The target is a density of states near the Fermi level of 0.566 states/eV per atom, within 0.020 states/eV per atom, among 12 crystals that contain lanthanum. The density of states near the Fermi level is obtained for one candidate at a time from PBEsol calculations in VASP.

For each candidate, the volume per atom has been obtained in earlier calculations. These values are as follows.

| candidate | structure | volume per atom (Å³) |
|---|---|---|
| LaPtSb | P-6m2 | 24.7 |
| LaVSO2 | P4/mmm | 14.1 |
| LaAu | CsCl type | 25.6 |
| La2MnNiS6 | Fm-3m | 18.4 |
| La2VZnO6 | P4/mmm | 11.7 |
| LaAl2 | Cmmm | 22.6 |
| LaInRh2Sn | I4mm | 21.6 |
| La2FeRuSi2 | P-4m2 | 20.0 |
| LaSc | P4/mmm | 28.7 |
| LaRu3SiSb | P-6m2 | 18.1 |
| LaAuO3 | cubic perovskite | 13.8 |
| SrLaTiFeO6 | F-43m | 11.1 |

Among crystals that contain lanthanum, a larger volume per atom has mostly gone with a higher density of states near the Fermi level in earlier results, and the search makes use of this.

1. The first candidate is La2VZnO6, whose density of states near the Fermi level comes out as 0.304 states/eV per atom.
2. As the value falls short of the target, the next candidate is chosen with a larger volume per atom. This is LaRu3SiSb (18.1 Å³), which yields 0.826 states/eV per atom.
3. A straight line through the last two results puts the target at a volume per atom of about 14.9 Å³. LaVSO2 comes nearest among those left, at 14.1 Å³. It gives 0.557 states/eV per atom.

This crystal is the one looked for, and no further candidates need to be examined.